Among 10 crystals of three elements, we search for one with a density of 2.771 g/cm³, within 0.300 g/cm³. Candidates are calculated one at a time with r2SCAN in VASP 6.6.1. The candidates, with their known mean atomic mass:

| candidate | structure | mean atomic mass (u) |
|---|---|---|
| CuPtW2 | Pmm2 | 157 |
| LuAgSi | P-62m | 104 |
| TaPbSe2 | P-6m2 | 137 |
| Mg2SeS | F-43m | 40 |
| TaAsO5 | C2/c | 48 |
| SmGa3Pt | I-4m2 | 111 |
| Hf5NbN6 | C2/m | 89 |
| LaPtGe | I4_1md | 136 |
| AgNbO3 | R3c | 50 |
| Hf2MoSi6 | I4/mmm | 69 |

Earlier results for crystals of three elements show that those with a higher mean atomic mass mostly have a higher density, which guides the choice.

1. The density of CuPtW2, the first candidate, comes out as 17.742 g/cm³.
2. To lower the result, Mg2SeS is chosen for its lower mean atomic mass of 40 u. It gives 2.724 g/cm³.

This lies within tolerance, so this crystal is the one sought.